**The mean nearest-neighbour distance of Al5AsP4 (Imm2) as a function of strain along [100] under uniaxial stress**

Our task is to find the strain along [100] under uniaxial stress that brings the mean nearest-neighbour distance of Al5AsP4 (Imm2) to 2.3809 Å, within 0.0005 Å. Each trial is a calculation with GFN1-xTB, run in tblite. The available settings are limited to -3, -2, -1 and 0 %. Other settings cannot be computed.

Our first run is at 0 %. It yields 2.3916 Å. Here the result is too high. Since stretching a crystal usually moves its atoms apart, we can tell where to look rather than guess. The next run uses −1 %, and it yields 2.3893 Å. The last step went the right way but not far enough. The next run goes further, to −2 %, and gives 2.3856 Å. A straight line through the last two runs reaches the target at about −3.3 %. The nearest available setting is −3 %, which gives 2.3807 Å. We are now within the tolerance, and the search is complete.